## Selection of crystals that contain potassium by maximum zone-centre phonon frequency without LO shift

PET-OMat-S calculations in UPET are used to find, among 12 crystals that contain potassium, one with a maximum zone-centre phonon frequency without LO shift of 589.1 cm⁻¹. A result within 30.0 cm⁻¹ counts as a match. Candidates are calculated one by one.

Below is the volume per atom for every candidate. These values were calculated earlier.

```
candidate    structure  volume per atom (Å³)
KTiAsCl2         P-6m2                 28.29
KB2C6             Amm2                 14.04
KAsS2             R-3m                 23.52
K2In2IBr2Cl       P4mm                 35.87
KLiHfN2          P-4m2                 17.53
KGdIr2Se6       P4/mmm                 23.83
K2CuPbBr6        Fm-3m                 33.52
K2Li8NbVO10         P1                 11.07
RbKLa2Te4         C2/m                 40.80
K2CoAgF6         Fm-3m                 15.38
KBaV2O6          Fm-3m                 12.10
KNbCuN2          P-4m2                 17.52
```

The choice is guided by earlier results for crystals that contain potassium. In these, a larger volume per atom mostly comes with a lower maximum zone-centre phonon frequency without LO shift.

The first candidate is K2CuPbBr6. Its maximum zone-centre phonon frequency without LO shift comes out at 164.7 cm⁻¹.

The value falls short. Moving to a smaller volume per atom, the next candidate is KAsS2 (23.52 Å³). It gives 269.5 cm⁻¹.

The result is below the target. The next candidate should have a smaller volume per atom. KB2C6, at 14.04 Å³, gives 1330.6 cm⁻¹.

A straight line through the last two results puts the target at a volume per atom of about 20.66 Å³. Of the candidates left, KLiHfN2 comes nearest, with 17.53 Å³. It gives 599.9 cm⁻¹.

This crystal is the one sought. The search ends.